This search goes through 10 crystals that contain barium to find one with a volume per atom of 27.473 Å³, within 0.700 Å³. Candidates are calculated one by one with MACE-MPA-0, using MACE 0.3.16. For every candidate, the mean atomic mass is already known. It is listed in the table below.

```
candidate	mean atomic mass (u)
BaSrInBiSe6 (F-43m)	102
BaSrOsO4 (I4mm)	68
BaAgAs (P6_3/mmc)	107
BaTi2PbO6 (Fm-3m)	54
KBa4Sb3O (I4/mcm)	108
BaSr2Sn4PbO12 (I4/mmm)	59
BaBe2Sb2 (I4/mmm)	80
BaLiAs (P-6m2)	73
Ba2CoAgAs2 (Pmm2)	99
Ba2SrZr3O9 (Pmm2)	52
```

For crystals that contain barium, earlier results give a useful rule: when the mean atomic mass is higher, the volume per atom is mostly larger too. The choice below follows this rule.

Candidate 1 is BaTi2PbO6, with a calculated volume per atom of 12.844 Å³.

This is too low, so the next candidate should have a higher mean atomic mass. We take Ba2CoAgAs2, whose mean atomic mass is 99 u. It gives 26.834 Å³.

The result lies within the tolerance around the target, which makes this crystal the answer to the search.